One by one, 10 crystals with the wurtzite structure are calculated with LAK in VASP 6.6.1, with the goal of finding a band gap of 1.44 eV within 0.10 eV.

For each candidate, the table below lists the volume per atom obtained in earlier calculations.

<table>
<tr><th>candidate</th><th>volume per atom (Å³)</th></tr>
<tr><td>GeSn</td><td>30.66</td></tr>
<tr><td>InSb</td><td>37.64</td></tr>
<tr><td>CdSe</td><td>30.49</td></tr>
<tr><td>BAs</td><td>14.07</td></tr>
<tr><td>BP</td><td>11.81</td></tr>
<tr><td>InP</td><td>26.73</td></tr>
<tr><td>SnC</td><td>16.54</td></tr>
<tr><td>MgS</td><td>22.65</td></tr>
<tr><td>MgSe</td><td>26.55</td></tr>
<tr><td>ZnS</td><td>20.37</td></tr>
</table>

Earlier results for crystals with the wurtzite structure show that those with a larger volume per atom mostly have a smaller band gap. This trend guides the choice among the candidates.

1. We begin with BP, for which the calculation gives 1.67 eV.
2. This is too high, so a crystal with a larger volume per atom is chosen next: BAs, with a volume per atom of 14.07 Å³. It gives 1.70 eV.
3. Contrary to the expected tendency, BAs lies further from the target. The volume per atom alone does not decide the outcome, and we continue. Being above the target, this result leads us to SnC, which has a larger volume per atom of 16.54 Å³. The calculation returns 1.39 eV.

That crystal meets the target within the tolerance, so the search concludes here, having taken three runs.